Which of the films that contain indium has the wanted ionisation energy

The task is to find, among 10 films that contain indium, one with an ionisation energy of 5.0 eV ± 0.1 eV. Candidates are calculated one by one with HSE06@PBE in GPAW. All calculations start from structures relaxed with PBEsol.

Earlier calculations provide the band gap of every candidate. The table shows them.

```
candidate         crystal structure    film  band gap (eV)
In2Si2O7(110)                  C2/m   5.2 Å           3.95
Sr2InPO6(110)                 Fm-3m   5.4 Å           3.49
AlIn2Sb3(11-20)                P3m1   6.8 Å           0.57
AlInP2(11-20)                   R3m   8.0 Å           2.11
Al2InAs3(100)                 I-4m2   6.2 Å           0.79
In3AsP2(100)                  I-4m2   8.4 Å           1.72
Al2GaIn2P5(010)                  Cm   4.0 Å           2.71
AlGaIn2O6(11-20)                R-3  10.5 Å           3.01
AlInAsP(11-20)                  R3m   8.1 Å           1.92
AlGaIn2As4(010)                  Cm  10.4 Å           1.40
```

In films that contain indium, band gap and ionisation energy mostly rise together, according to earlier results. So a larger band gap points to a higher ionisation energy. This guides the choice. The first calculation, for AlGaIn2O6(11-20), gives 7.9 eV. The value is too high. So the next pick is AlIn2Sb3(11-20), whose band gap is smaller, at 0.57 eV. It gives 5.0 eV. This crystal is the one sought. No further candidates need checking.